The question is which share of Sb replaced by Bi brings the mean nearest-neighbour distance of TaFeSb (half-Heusler) to 2.588 Å, within 0.002 Å. Calculations with r2SCAN in VASP answer it. The set of possible settings is limited to 0, 25, 50, 75 and 100 %.

The first run, at 50 %, gives 2.582 Å. That is too low. The direction is not yet clear, so a second run follows at 0 %. It gives 2.562 Å.

Fitting a straight line to the last two points puts the target at about 65 %. The run at 75 %, the nearest option, gives 2.592 Å. No available setting hits 2.588 Å within the tolerance. The target lies between the results for 50 % and 75 %. The closest is 75 %, with 2.592 Å. Interpolating linearly between 50 % and 75 % gives about 65 %.